At which biaxial strain in the (0001) plane does the volume per atom of ZrTiPb2O6 (R3m) reach 13.60 Å³, within 0.03 Å³? Calculations with PBEsol in VASP 6.6.1 answer this. At settings other than -1.6, -0.8, 0, +0.8 and +1.6 %, no runs can be done.

A first calculation at 0 % returns 13.32 Å³.
So far the result is too low. Because stretching a crystal usually gives it more volume, the search turns to +0.8 %. The run there gives 13.45 Å³.
By a linear estimate, the target lies at about +1.72 %. Running at the nearest setting, +1.6 %, yields 13.58 Å³.
The target of 13.60 Å³ is met within the tolerance, and the search is complete after three runs.